At which biaxial strain in the (100) plane does Al2Ru (Fddd) have a mean nearest-neighbour distance of 2.538 Å? A deviation of up to 0.002 Å is accepted. The search uses HSEsol calculations run in VASP. Runs are possible only at the following settings: -1, -0.5, 0, +0.5 and +1 %.

Run 1: 0 %. Result: 2.547 Å. The current value is too high. It is known that stretching a crystal usually moves its atoms apart. The next setting is chosen on that basis. The run uses −1 %. It gives 2.528 Å. The last two results define a straight line. It meets the target near −0.47 %. The next run is at −0.5 %, the nearest available setting, and gives 2.538 Å. This lies within the tolerance. The search ends after three runs.

The table that follows records each run of the procedure above in its order of execution.

| strain (%) | mean nearest-neighbour distance (Å) |
|---|---|
| 0 | 2.547 |
| −1 | 2.528 |
| −0.5 | 2.538 |